We seek the pressure at which the change in volume per atom of PbS (rock salt) reaches -6.5 % within 0.2 %, using calculations with PET-OMAD-S in UPET 0.3.1. Runs exist for 1, 2, 3 and 4 GPa and for no other setting.

We start at 3 GPa, which gives -5.0 %. The result is above the target. To find the direction, a second run is made at 4 GPa, which gives -6.4 %. The result matches the target of -6.5 % within tolerance, and no further runs are needed.